Target: an ionisation energy of 3.985 eV, within 0.050 eV. Candidates: 12 films that contain zinc. Each is calculated in turn with PBEsol in VASP. Each candidate's mean nearest-neighbour distance is already known from earlier calculations, as listed below.

```
candidate           crystal structure                     film  mean nearest-neighbour distance (Å)
Zn3CdO4(010)                       Cm                    8.3 Å                                 1.95
ZnCdHgS3(11-20)                  P3m1                    8.0 Å                                 2.38
ZnSe(10-10)                    P6_3mc                   10.3 Å                                 2.38
Zn4CdSe4S(100)                   Imm2                    4.0 Å                                 2.35
ZnCdHgTe3(010)                   Imm2                    9.0 Å                                 2.69
ScZnAlO4(11-20)                   R3m                    8.0 Å                                 1.89
ZnGaPS(11-20)                     R3m                    5.7 Å                                 2.30
CaZn2Sb2(11-20)                 P-3m1                    8.8 Å                                 2.74
Mg3ZnSe4(11-20)                  R-3m                    3.8 Å                                 2.46
Mg10Zn3Sn2O15(100)                  –  13 Å, Sn at the surface                                 2.03
ZnWO4(001)                       P2/c                    9.9 Å                                 1.85
ZnSi2SnO6(001)                   C2/c                    7.7 Å                                 1.70
```

Among films that contain zinc, a larger mean nearest-neighbour distance has mostly gone with a lower ionisation energy in earlier results. The choice follows this trend. For ZnCdHgS3(11-20), the first candidate, the ionisation energy comes out as 5.895 eV. Above the target. CaZn2Sb2(11-20) has a larger mean nearest-neighbour distance, 2.74 Å, and gives 4.005 eV. The result lies within the tolerance, so this is the crystal being sought.